### Search among films that contain rubidium for a wanted net spin moment per atom

Aim: among 9 films that contain rubidium, find one with a net spin moment per atom of 0.97 μB, within 0.04 μB. Candidates are calculated one by one with PBEsol in VASP. Known density of states near the Fermi level per candidate, taken from previous calculations:

```
candidate,crystal structure,film,DOS within 0.2 eV of the Fermi level (states/eV per atom)
RbFeS2(001),C2/c,7.2 Å,0.56
RbFe2As2(101),I4/mmm,3.6 Å,0.63
RbMnSb(100),P4/nmm,9.2 Å,0.79
RbSmS2(11-20),R-3m,6.2 Å,1.86
RbFe2Bi2(101),I4/mmm,7.0 Å,0.83
RbZrFeAs2(100),I-4m2,8.4 Å,0.61
RbSmTe2(11-20),R-3m,4.6 Å,2.11
RbCuBr3(010),Pbcn,12.2 Å,0.38
Rb2OsBr6(111),Fm-3m,17.9 Å,0.58
```

Earlier results for films that contain rubidium show that a higher density of states near the Fermi level mostly goes with a larger net spin moment per atom. This guides the choice of the next candidate.

1. Starting with RbZrFeAs2(100), the net spin moment per atom comes out as 0.46 μB.
2. Being below the target, this result points to a crystal with a higher density of states near the Fermi level. RbFe2Bi2(101), whose density of states near the Fermi level is 0.83 states/eV per atom, gives 0.97 μB.

This crystal is the one sought. Search complete.